For MgO (rock salt), we search for the pressure that brings the minimum direct gap to 5.23 eV within 0.02 eV. Each run is a TPSS calculation in Quantum ESPRESSO. Before these calculations, the structures were relaxed with a different method, r2SCAN. The choice is limited to 0, 1.5, 3, 4.5 and 6 GPa. Runs at other settings are not possible.

The first run, at 4.5 GPa, gives 5.40 eV.

Since the result is too high and the direction is not yet known, a second run follows at 1.5 GPa, giving 5.23 eV. This is within the tolerance, so the search ends here.